## Matching a target density of states near the Fermi level among crystals that contain tungsten

Which of 11 crystals that contain tungsten has a density of states near the Fermi level of 1.00 states/eV per atom, within 0.04 states/eV per atom? The density of states near the Fermi level is calculated with PBEsol in VASP, one candidate at a time. The mean nearest-neighbour distance of each candidate is known from earlier calculations:

| candidate | structure | mean nearest-neighbour distance (Å) |
|---|---|---|
| W2MoN3 | P-6m2 | 2.16 |
| ZrTa3WC5 | Cm | 2.20 |
| WMo2Si6 | Immm | 2.59 |
| Sc2WN2O2 | P-6m2 | 2.09 |
| Ta3WC2 | P3m1 | 2.16 |
| AlW3 | R-3m | 2.75 |
| ZrW9 | P-6m2 | 2.76 |
| ReWO6 | P4/mmm | 1.88 |
| W3Mo | Cu3Au type | 2.82 |
| TiCuW2 | R3m | 2.73 |
| NbW2Mo | Cmm2 | 2.72 |

The choice is guided by a trend seen earlier for crystals that contain tungsten. Those with a larger mean nearest-neighbour distance mostly show a higher density of states near the Fermi level.

The search begins with ReWO6, whose density of states near the Fermi level is 0.17 states/eV per atom. Too low, so a larger mean nearest-neighbour distance is wanted next. WMo2Si6, with 2.59 Å, gives 0.08 states/eV per atom. The result for WMo2Si6 moved away from the target, against the rule of thumb. So mean nearest-neighbour distance alone does not settle it, and the search goes on. Since the value lies below the target, we take W3Mo, whose mean nearest-neighbour distance is larger at 2.82 Å. Its result is 1.21 states/eV per atom. A straight line through the last two results puts the target at a mean nearest-neighbour distance of about 2.78 Å. Of the crystals left, ZrW9 comes nearest, at 2.76 Å, and gives 1.01 states/eV per atom. The result is within the tolerance. This is the crystal we were searching for.